### Finding the biaxial strain in the (0001) plane that gives ZrS2 (CdI2 type) a target density

The question here is at which biaxial strain in the (0001) plane the density of ZrS2 (CdI2 type) reaches 3.832 g/cm³, within 0.005 g/cm³, and we answer it with SevenNet-l3i5+D3(BJ) calculations in SevenNet. The calculations can only be carried out at 0, +0.5, +1 and +1.5 %, so the answer has to come from among these settings.

The search begins at 0 %, where the value is 3.903 g/cm³. Our current value is too high. Physics points the way here: stretching a crystal usually lowers its density. Following that, we moved to +0.5 % and obtained 3.875 g/cm³. A linear estimate based on the last two runs suggests about +1.27 %, so the next run is at +1.5 %, which comes out at 3.822 g/cm³. Since the results at +0.5 % and +1.5 % bracket the target, we try +1 %, which lies between them, and get 3.848 g/cm³. Between the neighbouring settings +1 % and +1.5 % the result passes the target of 3.832 g/cm³, yet neither of them lands within the tolerance. The closest we can get is +1.5 %, which gives 3.822 g/cm³. A linear estimate between the two places the target at about +1.31 %.